Ga5SbAs4 (R3m): the biaxial strain in the (10-10) plane that gives a wanted mean nearest-neighbour distance

Using SIESTA and vdW-DF-C09, we sought the biaxial strain in the (10-10) plane at which the mean nearest-neighbour distance of Ga5SbAs4 (R3m) comes to 2.4624 Å, with a tolerance of 0.0020 Å. No setting other than -3, -2, -1 and 0 % can be run.

At 0 %, the starting value is 2.4915 Å. So far the result is too high, and stretching a crystal usually moves its atoms apart. The search therefore moves to -1 %, with 2.4762 Å.

A straight line through the last two runs reaches the target near -1.9 %. The nearest available setting, -2 %, gives 2.4621 Å. That matches 2.4624 Å within tolerance, so the search stops here, after three runs.